We search 9 crystals that contain barium for one with an elastic constant C33 of 122.89 GPa, within 5.00 GPa. Each candidate is calculated in turn with PBE in the unnamed plane-wave code.

Earlier calculations give the mean nearest-neighbour distance for every candidate, as listed here.

| candidate | structure | mean nearest-neighbour distance (Å) |
|---|---|---|
| BaSrCa2N2Cl2 | R3m | 2.6645 |
| BaLaCu2O6 | P4/mmm | 2.1179 |
| Ba2MoGeO6 | P4/mmm | 2.1751 |
| BaSnSO2 | P4/mmm | 2.3929 |
| BaHfTi2O6 | P4/mmm | 2.0864 |
| Ba2TiPbO6 | P4mm | 2.1529 |
| Ba2TaAlO6 | P4/mmm | 2.1466 |
| BaCaGa4P4 | P-3m1 | 2.5868 |
| BaSrPb2O6 | P4/mmm | 2.3286 |

Earlier results for crystals that contain barium show that those with a larger mean nearest-neighbour distance mostly have a lower elastic constant C33. This guides the choice of candidates.

For BaSrCa2N2Cl2, the first candidate, the elastic constant C33 is 93.75 GPa.

The result is below the target. Next is BaCaGa4P4, with a smaller mean nearest-neighbour distance of 2.5868 Å, which gives 118.07 GPa.

This crystal is the one we were looking for.